The question is which of 11 crystals of space group R3m that contain selenium has a shear modulus of 24.44 GPa, within 0.40 GPa. The shear modulus is calculated with Stillinger-Weber in LAMMPS, one candidate at a time. Here is the volume per atom for each candidate, taken from earlier calculations:

| candidate | volume per atom (Å³) |
|---|---|
| Zn3Hg2Se2S3 | 22.9 |
| CdHgTeSe | 30.7 |
| Zn3Hg2Se4S | 24.3 |
| Zn3HgTe3Se | 28.1 |
| ZnCd3SeS3 | 24.3 |
| Cd5Te2Se2S | 29.5 |
| Zn3Cd2Te3Se2 | 28.1 |
| Cd2Hg3Se2S3 | 26.2 |
| Zn4CdTe2Se3 | 25.8 |
| Zn4CdTeSe4 | 24.8 |
| Zn6CdTe5Se2 | 27.4 |

Earlier results for crystals of space group R3m that contain selenium show that those with a larger volume per atom mostly have a lower shear modulus, which helps guide the choice.

A first run on Zn4CdTeSe4 yields 28.92 GPa. Too high. Moving to a larger volume per atom, the next candidate is Zn6CdTe5Se2 at 27.4 Å³, giving 24.43 GPa. It falls within the tolerance, so the crystal has been found.